The transverse speed of sound is to be calculated, candidate by candidate, for 15 crystals of space group P4/mmm until one matches 4.1 km/s within 0.1 km/s. All runs use PBEsol in the unnamed code.

The table lists each candidate with its known mean atomic mass.

| candidate | mean atomic mass (u) |
|---|---|
| Ba2SnPbO6 | 70 |
| ZrTaAl2 | 82 |
| Sr2ScNbO6 | 41 |
| KSrNb2O6 | 41 |
| TaW2Mo3 | 139 |
| ZnNiPd2 | 84 |
| LaAl2SbO6 | 41 |
| TiTaB2 | 63 |
| Ni5SiAs | 57 |
| Nb3AlCu2 | 72 |
| Al5RhW2 | 76 |
| TiTa4Mo5 | 125 |
| NbCo2Rh | 78 |
| IrRu | 147 |
| InAuPd2 | 131 |

The choice of the next candidate follows a trend seen in earlier results for crystals of space group P4/mmm: a higher mean atomic mass mostly accompanies a lower transverse speed of sound.

The first candidate is TaW2Mo3, with a transverse speed of sound of 3.0 km/s.

The result falls short of the target. We turn to ZnNiPd2, whose mean atomic mass is lower at 84 u, and obtain 2.1 km/s.

The result for ZnNiPd2 moved away from the target, against the rule of thumb, so mean atomic mass does not account for everything. Since the value lies below the target, we choose Sr2ScNbO6, a crystal with a lower mean atomic mass (41 u). It returns 4.2 km/s.

The search concludes with this crystal, which matches the target.